PBE calculations in VASP 6.6.1 are used to find the biaxial strain in the (001) plane at which the volume per atom of CoNiGe2 (Pmn2_1) equals 13.25 Å³ to within 0.02 Å³. Runs are available at -2, -1, 0, +1 and +2 % and at no other settings.

We begin at 0 % and obtain 13.48 Å³. The value obtained so far is too high. Since stretching a crystal usually gives it more volume, the next run uses -1 %, which gives 13.36 Å³.

A straight line through the last two runs reaches the target at about -1.9 %. The nearest available setting is -2 %, which gives 13.24 Å³. With this result inside the tolerance, we stop after three runs.